Strain along [100] under uniaxial stress needed for a chosen volume per atom in W2Mo2Te5S3 (Pm)

For W2Mo2Te5S3 (Pm), I need the strain along [100] under uniaxial stress that brings the volume per atom to 24.234 Å³, within 0.020 Å³. The runs use optB88-vdW in CP2K. The available settings are -1.5, -0.75, 0, +0.75 and +1.5 %, and nothing in between.

Starting point 0 %. Result: 24.325 Å³. The value so far is too high. Since stretching a crystal usually gives it more volume, I moved to -0.75 %, which gave 24.230 Å³. -0.75 % meets the target with 24.230 Å³. I needed two runs. Between the runs, the exact target of 24.234 Å³ would lie at about -0.718 %.